At what share of Ga replaced by In is the mean nearest-neighbour distance of Al2Ga3N5 (Cm) 1.9258 Å, to within 0.0030 Å? We find out with PET-OMat-S+D3(BJ) calculations in UPET 0.3.1. Runs are possible only at 0, 33.3, 66.7 and 100 %.

Starting at 100 %, the calculation returns 1.9708 Å. The opening run takes an extreme setting. Its value comes out too high, so only the settings on one side stay in play. Next is 66.7 %, which gives 1.9465 Å. A linear estimate places the target at about 38 %. Since 33.3 % is the nearest available setting, the next run uses it and gives 1.9274 Å. With this result inside the tolerance, the search ends. It takes three runs in all.

Here are the runs, listed in the order in which they were carried out.

| share replaced (%) | mean nearest-neighbour distance (Å) |
|---|---|
| 100 | 1.9708 |
| 66.7 | 1.9465 |
| 33.3 | 1.9274 |